Searching crystals that contain titanium for a given density

Which of these 9 crystals that contain titanium reaches a density of 7.59 g/cm³, to within 0.20 g/cm³? Candidates were calculated one by one, PBE in CP2K.

The mean atomic mass of each candidate is already known:

| candidate | structure | mean atomic mass (u) |
|---|---|---|
| TiMo | CsCl type | 71.9 |
| ZrTi2GeO8 | P-1 | 32.3 |
| Sr2TiSnO6 | P4mm | 43.8 |
| TiAl2Pd3 | P-3m1 | 70.2 |
| Ca3Ti2SnO9 | Amm2 | 31.9 |
| Ti3SiO8 | Pm | 25.0 |
| BaNaTiBiO6 | F-43m | 51.3 |
| HfTiMo2 | P2/m | 104.6 |
| Ba2HfTiO6 | Amm2 | 59.7 |

The choice is guided by earlier results for crystals that contain titanium, where a higher mean atomic mass mostly came with a higher density.

1. First candidate: Ti3SiO8, with a density of 2.66 g/cm³.
2. Too low, so next a crystal with a higher mean atomic mass: TiMo (71.9 u), which gives 7.49 g/cm³.

That is close enough to 7.59 g/cm³ to be within the tolerance, so this crystal is the one sought.